A screen of crystals of space group R-3c for a chosen minimum direct gap

We search 9 crystals of space group R-3c for one with a minimum direct gap of 4.32 eV to within 0.20 eV. Candidates are calculated one after another using RPBE in SIESTA 5.4.2.

Earlier calculations provide the mean nearest-neighbour distance for every candidate. These values are collected below.

```
candidate  mean nearest-neighbour distance (Å)
AlF3                                     1.843
Sc2O3                                    2.087
Al2O3                                    1.881
AlGaO3                                   1.885
Y2O3                                     2.260
LaAlO3                                   2.053
YAlO3                                    1.990
In2O3                                    2.191
RhF3                                     2.029
```

For crystals of space group R-3c, earlier results indicate that the minimum direct gap is mostly smaller when the mean nearest-neighbour distance is larger. The search makes use of this. The search begins with Al2O3. Its minimum direct gap is 5.71 eV. The value exceeds the target, so we turn to a larger mean nearest-neighbour distance and calculate YAlO3 (1.990 Å), which yields 5.05 eV. The last two results define a straight line that reaches the target at a mean nearest-neighbour distance of about 2.111 Å. The nearest candidate still available is Sc2O3, with 2.087 Å, and its result is 4.19 eV. This value agrees with the target of 4.32 eV within the tolerance, so this crystal is the one looked for.